## Selection from crystals with the Heusler structure by minimum optical phonon frequency

Candidates: 14 crystals with the Heusler structure. Target: a minimum optical phonon frequency of 118.90 cm⁻¹, within 5.00 cm⁻¹. Method PBEsol, code unnamed, one candidate per run.

Candidates and their mean nearest-neighbour distance, from prior calculations:

| candidate | mean nearest-neighbour distance (Å) |
|---|---|
| Zn2AgAu | 2.70 |
| TmInFe2 | 2.76 |
| AlCu2Ag | 2.60 |
| VFeRu2 | 2.56 |
| MnAlRu2 | 2.56 |
| AlCu2Ru | 2.54 |
| LiPd2Ge | 2.59 |
| FeRu2Si | 2.53 |
| Ti2CrPt | 2.64 |
| TiCo2Ge | 2.50 |
| CoRu2Sn | 2.65 |
| Ti2NbPt | 2.72 |
| ZnNi2Ge | 2.48 |
| LuMnRh2 | 2.73 |

Earlier results for crystals with the Heusler structure show that those with a larger mean nearest-neighbour distance mostly have a lower minimum optical phonon frequency. This guides the choice. The first candidate is Ti2CrPt, with a calculated minimum optical phonon frequency of 207.25 cm⁻¹. To bring the value down, TmInFe2 is taken next, with a larger mean nearest-neighbour distance of 2.76 Å. It gives 68.79 cm⁻¹. Linear estimate: mean nearest-neighbour distance about 2.72 Å. Nearest remaining candidate: Ti2NbPt, at 2.72 Å. Result: 167.80 cm⁻¹. From the last two points, a linear estimate points to a mean nearest-neighbour distance of roughly 2.74 Å. LuMnRh2, with 2.73 Å, is the nearest candidate left. Its result is 151.41 cm⁻¹. The search ended without a match. The wanted crystal should have a mean nearest-neighbour distance between 2.73 Å and 2.76 Å. None of the untried candidates lies in this interval. Closest: LuMnRh2, with 151.41 cm⁻¹.